At which pressure does the lattice parameter c of Ag3Au7Sn2Bi3 (P3m1) reach 18.523 Å, within 0.030 Å? I answer this with PET-OMat-S calculations in UPET 0.3.1. I can run calculations only at the following settings: 0, 1.5, 3, 4.5 and 6 GPa.

At 6 GPa, the result is 18.286 Å. The value so far is too low. Since pressure usually shortens the lattice parameters, I moved to 3 GPa, which gives 18.530 Å. This meets the target within the tolerance, which ends the search after two runs.